For MgCdW2O6 (Pmn2_1) I wanted the biaxial strain in the (010) plane at which the volume per atom reaches 10.59 Å³, within 0.02 Å³. I searched for it with PBEsol calculations in VASP 6.6.1. Runs can be done at -3.6, -2.4, -1.2 and 0 % and at no other setting.

I started at 0 %, which gave 10.82 Å³. The current value is too high. Stretching a crystal usually gives it more volume, so I chose −2.4 % as the next setting. It gave 10.59 Å³. Since this lies within the tolerance, no further runs were needed. The search took two runs in total.